This search aimed to find the biaxial strain in the (0001) plane that brings the volume per atom of MgFeO2 (R-3m) to 9.576 Å³, within 0.020 Å³. All runs used PBEsol in VASP 6.6.1. Runs were only possible at -1.6, -0.8, 0, +0.8 and +1.6 %.

The search began at +0.8 %. The result was 9.495 Å³. Because stretching a crystal usually gives it more volume and the last result was too low, the next setting followed directly: +1.6 %. Its run gave 9.587 Å³. The value was within the tolerance, so we stopped after two runs.